The question is at which pressure the lattice parameter c of B2PN (P-6m2) reaches 6.04 Å, within 0.03 Å. Calculations with PBE+D3(BJ) in VASP provide the answer. Calculations are available only at 0, 1.5, 3, 4.5 and 6 GPa, so the search is confined to these settings.

At 0 GPa, the initial run yields 6.61 Å. Because pressure usually shortens the lattice parameters, a result that is too high points to the side of the range where 3 GPa lies, and the run at that setting gave 6.17 Å. A straight line through the last two results reaches the target at about 3.9 GPa. The nearest available setting is 4.5 GPa, which gives 6.03 Å. This is close enough to the target of 6.04 Å, and the search ended after three runs.